# Search over pressure for the volume per atom of AlTlAs2 (P4/mmm)

At which pressure does AlTlAs2 (P4/mmm) reach a volume per atom of 21.471 Å³, within 0.080 Å³? Runs with PBE+D3(BJ) in VASP answer this. We can compute at 0, 1.5, 3 and 4.5 GPa, and at no setting in between.

Run 1: 4.5 GPa, result 19.858 Å³.

As pressure lowers the volume per atom, a value that is too low calls for a step toward 3 GPa. That run gives 20.308 Å³.

Straight-line estimate: −0.9 GPa. Next run at 0 GPa, the nearest available, returns 21.503 Å³.

This result is close enough to 21.471 Å³, and the search ends.